The task is set for SnO2 (rutile). At which biaxial strain in the (001) plane does its density come to 6.46 g/cm³, within 0.02 g/cm³? Calculations with PET-OMat-S in UPET 0.3.1 are used to answer this. Runs are possible only at 0, +1.5, +3 and +4.5 %.

The starting point is 0 %. There, 6.61 g/cm³ is found.

The present value is too high. The side to search is set by a known relation: stretching a crystal usually lowers its density. Accordingly +3 % is used. It yields 6.34 g/cm³.

A straight line through the last two results points to about +1.7 %. The closest available setting, +1.5 %, gives 6.47 g/cm³.

This is within the tolerance, and the search ends.